My aim was to find the biaxial strain in its plane for which the minimum direct gap of W2Se3S (single layer) comes to 1.33 eV with an accuracy of 0.02 eV. I did this with PBE in VASP. I could only run the calculations at 0, +1.2, +2.4 and +4.8 %.

My first run, at +4.8 %, gave 1.12 eV. Since I had started at one end of the range and the result was too low, I could only move in one direction. I chose +1.2 % next, and it gave 1.46 eV.

I drew a straight line through my last two results, which crosses the target near +2.6 %. The nearest setting available was +2.4 %, giving 1.33 eV. That is close enough to the target of 1.33 eV, and the search ended after three runs.